The question is which thickness of a film with (311) faces brings the mean nearest-neighbour distance of Ru (fcc) to 2.360 Å within 0.010 Å. It is answered by runs with PET-MAD-S 1.6 in UPET. Runs are possible only at 4.6, 6.9, 9.2 and 11.5 Å.

The first run, at 11.5 Å, gives 2.583 Å. The first run used a setting at one end of the range. Its value was too high. Only settings on one side remain. The next run uses 9.2 Å. It gives 2.574 Å. The step helped but did not reach the target. A further step to 6.9 Å gives 2.550 Å. The value moved the right way but is still short of the target. Going on to 4.6 Å gives 2.357 Å. This lies within the tolerance. The search ends after four runs.